Screening of crystals with the half-Heusler structure for a given minimum direct gap

Objective: a minimum direct gap of 4.496 eV ± 0.100 eV among 11 crystals with the half-Heusler structure. Method: LDA in PySCF, one candidate per run. All structures were first relaxed with PBEsol and then used as input. The table below gives the mean atomic mass of every candidate, known in advance.

| candidate | mean atomic mass (u) |
|---|---|
| TiNiSi | 45 |
| TiNiGe | 60 |
| BaHF | 52 |
| LiZnP | 34 |
| ScNiSb | 75 |
| ScPdSb | 91 |
| SrHF | 36 |
| LuNiBi | 148 |
| YNiBi | 119 |
| ScPtSb | 121 |
| TiNiSn | 75 |

Among crystals with the half-Heusler structure, a higher mean atomic mass has mostly gone with a smaller minimum direct gap in earlier results, and the search uses this to choose the next candidate. First candidate: TiNiSn. Calculated minimum direct gap: 1.178 eV. The result is too low. SrHF, with a lower mean atomic mass (36 u), follows and gives 4.534 eV. The value agrees with 4.496 eV within tolerance, which identifies this crystal as the one being searched for.